This search covers 11 films with (100) faces. The aim is an ionisation energy of 4.8 eV, with a tolerance of 0.1 eV, and the ionisation energy is computed with MS2 in VASP for one candidate at a time. Before these calculations, the structures had already been relaxed with PBEsol.

Below are the values of band gap for all candidates, as obtained in earlier calculations.

| candidate | crystal structure | film | band gap (eV) |
|---|---|---|---|
| Zr3S2O4(100) | – | 8 Å, S at the surface | 1.70 |
| HfO2(100) | P4_2/nmc | 3.6 Å | 4.17 |
| ZrO2(100) | – | 8 Å, O at the surface | 3.91 |
| K2HgO2(100) | I4/mmm | 7.8 Å | 1.58 |
| KLiZnS2(100) | I-4m2 | 5.9 Å | 1.63 |
| Al5As4P(100) | I-4m2 | 8.0 Å | 1.44 |
| GePbSeS(100) | Pmn2_1 | 8.0 Å | 1.07 |
| AlGa4AsP4(100) | Imm2 | 3.9 Å | 1.99 |
| Al3In2As5(100) | Imm2 | 4.1 Å | 1.99 |
| TaNO(100) | C2/m | 6.2 Å | 2.54 |
| TeSe(100) | C2 | 16.7 Å | 0.28 |

We let earlier results guide the search. For films with (100) faces, those with a larger band gap have mostly shown a higher ionisation energy.

The search begins with AlGa4AsP4(100), with an ionisation energy of 5.7 eV. That is too high, so the next candidate should have a smaller band gap. We chose GePbSeS(100), whose band gap is 1.07 eV, and it gives 4.8 eV. This crystal is the one we were looking for, so the search stops here.